Lattice parameter b of ScAl2Ga3N6 (Cm) as a function of share of N replaced by C

We search for the share of N replaced by C that brings the lattice parameter b of ScAl2Ga3N6 (Cm) to 3.1518 Å. The tolerance is 0.0030 Å. All runs use PBEsol in Quantum ESPRESSO. Runs are possible only at 0, 5.56, 8.33 and 16.67 %.

We start at 8.33 %. The result is 3.1966 Å.

The value is above the target. The direction is not yet known, so a second run follows at 0 %. It gives 3.2094 Å.

The result moved away from the target. Reversing the direction, we run at 16.67 % and get 3.1502 Å.

The tolerance is met, so the search ends. It took three runs in total.

An interpolation between the runs puts exactly 3.1518 Å at roughly 16.38 %.